### Search over strain along [010] under uniaxial stress for a specified mean nearest-neighbour distance of BaSrZrTiO6 (Pmmm)

Using rigid-ion Morse in LAMMPS, runs on BaSrZrTiO6 (Pmmm) are made at several values of strain along [010] under uniaxial stress until the mean nearest-neighbour distance comes to 2.141 Å, within 0.001 Å. The accessible settings are limited to -2.4, -1.6, -0.8 and 0 %, and the answer is therefore confined to these values.

The first run, at 0 %, gave 2.162 Å. Given that stretching a crystal usually moves its atoms apart, a value that is too high indicates on which side the next setting should lie. Accordingly, −1.6 % was chosen and gave 2.148 Å. A straight line through the last two runs reaches the target at about −2.40 %. The nearest available setting, −2.4 %, gave 2.141 Å. The target is thus met within the tolerance, and the search concludes.